At which biaxial strain in the (001) plane does the density of FeNi (C2/m) come to 8.867 g/cm³, within 0.010 g/cm³? We find out with PBEsol in VASP 6.6.1. Only a fixed set of settings is available: -1.5, -0.75, 0, +0.75 and +1.5 %.

We begin with +1.5 %. This gives 8.672 g/cm³. Physics points the way here: stretching a crystal usually lowers its density. With the value too low, we pick 0 %. The result is 8.802 g/cm³. The linear estimate from the last two runs is about -0.75 %. The nearest setting we can use is -0.75 %. The result is 8.873 g/cm³. We are within the tolerance now, and the search stops after three runs.